Target: a density of 3.635 g/cm³ for Si5Ge3 (P-43m), within 0.004 g/cm³. The setting to vary is the pressure. All runs use PBEsol in VASP 6.6.1. The search is limited to 0, 0.5, 1, 1.5 and 2 GPa. Runs cannot be made at any other setting.

A first calculation at 0 GPa gives 3.553 g/cm³. So far the result is too low. Since pressure raises the density, the search moves to 0.5 GPa. That run gives 3.574 g/cm³.

The last two runs define a straight line. It meets the target near 1.95 GPa. The run is made at 2 GPa, the nearest setting, and gives 3.634 g/cm³. The target is met. The search ends here, after three runs.